At which share of Se replaced by P does the distance to the site's neighbours of Se (P3_221) come to 2.309 Å, within 0.003 Å? Calculations with PBE+D3(BJ), performed in VASP 6.6.1, are used to answer this. Calculations are available only at the following settings: 0, 3.7, 5.56 and 11.11 %.

A first calculation at 0 % yields 2.445 Å.
With the first run at the limit of the range giving too high a value, the remaining settings all lie on one side of it. Of these, 5.56 % is taken next. The result is 2.317 Å.
The change was in the correct direction but insufficient, so the search continues further to 11.11 %, where the value is 2.300 Å.
Although the results for 5.56 % and 11.11 % enclose the target of 2.309 Å, neither lies within the tolerance, and no setting between them is available. The closest result is 2.317 Å, obtained with 5.56 %. A linear estimate puts the required setting at about 8.2 %.